At which biaxial strain in the (111) plane does the band gap of BaSnO3 (cubic perovskite) reach 0.84 eV, within 0.02 eV? This is answered with PBEsol calculations in Elk. The crystal structures were relaxed beforehand with HSE06. Runs are available only at -3, -2, -1 and 0 %.

The search begins at -2 %, with a result of 1.13 eV.

Too high. With one run the direction is unknown, so a second run is made at 0 %: 0.84 eV.

The target is 0.84 eV, and this result is within tolerance. The search ends after two runs.